Sought: which of 14 crystals of three elements has a band gap of 0.57 eV, within 0.10 eV. The band gap is calculated with RPBE+D3 in VASP, one candidate at a time. Prior to these calculations, all structures had been relaxed with PBE. The candidates, with their known mean atomic mass:

| candidate | structure | mean atomic mass (u) |
|---|---|---|
| BaCd2P2 | P-3m1 | 84.82 |
| KLiBr2 | P4/mmm | 51.46 |
| La2BiO2 | I4/mmm | 103.76 |
| Zn2TeS | P3m1 | 72.60 |
| SrAg2As2 | I4/mmm | 90.64 |
| ZnGeO3 | R-3 | 37.20 |
| LaAlGe | I4_1md | 79.51 |
| Cd5Se2S3 | Cm | 81.62 |
| LiGaO2 | P4/mmm | 27.17 |
| In4SeS3 | Pm | 79.30 |
| CaZnCd | Ima2 | 72.62 |
| Na4LiBr5 | I4/mmm | 49.84 |
| BaAg2As2 | I4/mmm | 100.58 |
| KInTe2 | I4/mcm | 102.28 |

Previous results for crystals of three elements indicate that a higher mean atomic mass mostly comes with a smaller band gap. Candidates were chosen with this in mind.

A first calculation, for LaAlGe, gives 0.00 eV.

To bring the result up, Zn2TeS is calculated next, with a lower mean atomic mass of 72.60 u. It gives 0.51 eV.

With this, a crystal matching the target of 0.57 eV is identified. The search ends here.